Sought: one of 11 crystals that contain indium with a maximum zone-centre phonon frequency without LO shift of 209.5 cm⁻¹, within 30.0 cm⁻¹. Candidates are calculated one at a time with PET-OMAD-S+D3(BJ) in UPET. For each candidate, the bulk modulus from earlier calculations is:

\begin{tabular}{lrr}
\hline
candidate & structure & bulk modulus (GPa) \\
\hline
InAgW2O8 & P2 & 138 \\
In5BiSb4 & R3m & 42 \\
YInN2 & R-3m & 172 \\
AlGaIn4As6 & P3m1 & 63 \\
Ga4InSb5 & I-4m2 & 52 \\
AlInBiP & Pm & 56 \\
GaInBN3 & Cm & 202 \\
AlGaInN3 & P2\_1 & 175 \\
Al2GaIn2As5 & R3m & 65 \\
AlInO3 & R3m & 199 \\
AlGaInSb3 & Cm & 52 \\
\hline
\end{tabular}

For crystals that contain indium, earlier results link a higher bulk modulus to a higher maximum zone-centre phonon frequency without LO shift in most cases. The choice follows this rule.

AlGaInN3 is calculated first and gives 704.9 cm⁻¹. Too high. Next is a crystal with a lower bulk modulus: In5BiSb4, at 42 GPa. It gives 183.2 cm⁻¹. That is close enough to the target, and this crystal is the one looked for.